### Search over thickness of a film with (001) faces for a chosen minimum direct gap of Na3AsS4 (P-42_1c)

For Na3AsS4 (P-42_1c), the thickness of a film with (001) faces giving a minimum direct gap of 2.064 eV, to within 0.030 eV, was sought through a series of calculations with rev-vdW-DF2 in CP2K 2026.2. The crystal structures had been relaxed beforehand with PBE. Calculations could be carried out only at 7.2, 10.8, 14.4 and 18 Å.

Starting at 10.8 Å, the calculation returned 1.716 eV. The value lay below the target. Since a single run gave no direction, a second was made at 14.4 Å, giving 1.620 eV. That step had been in the wrong direction, and the search turned to 7.2 Å, where the result was 2.082 eV. The result lay within the tolerance around the target of 2.064 eV, so no further run was made.